Which pressure gives InB3SbN3 (Pmm2) a lattice parameter c of 8.42 Å, to within 0.04 Å? Runs with PBE+D3(BJ) in VASP 6.6.1 settle the question. For this task, you pick your runs from 0, 2, 4, 6 and 8 GPa and from nothing else.

The first run, at 0 GPa, gives 8.70 Å.

The current value is too high. From physics we know that pressure usually shortens the lattice parameters, so 2 GPa is the sensible next choice. It yields 8.44 Å.

That meets the target within the tolerance. The search ends here, after two runs.